Here the aim is to find, among 11 crystals that contain gallium, one with a minimum direct gap of 5.005 eV, within 0.090 eV. The calculations use revPBE in ABINIT and cover one candidate at a time. All structures had first been relaxed with PBE. The following table gives the mean atomic mass of every candidate. This property is known in advance.

| candidate | structure | mean atomic mass (u) |
|---|---|---|
| AlGa2N3 | P3m1 | 34.74 |
| GaAlAs2 | R3m | 61.64 |
| ScGa2InO6 | R3 | 39.52 |
| GaPO4 | I-4 | 27.45 |
| YAl2GaN4 | P3m1 | 33.58 |
| AlGa2As3 | P3m1 | 65.20 |
| AlGa5As5P | P3m1 | 65.10 |
| Al2GaAsP2 | P3m1 | 43.43 |
| AlGa2P3 | P3m1 | 43.23 |
| Sc3GaN4 | Pm | 32.58 |
| GaN | wurtzite | 41.87 |

For crystals that contain gallium, a higher mean atomic mass mostly goes with a smaller minimum direct gap. The search uses this as a guide. The search begins with AlGa2N3, which gives 2.155 eV. This lies below the target. A crystal with a lower mean atomic mass is tried next: GaPO4, at 27.45 u. The result is 5.067 eV. The value is close enough to 5.005 eV. This crystal is therefore the answer.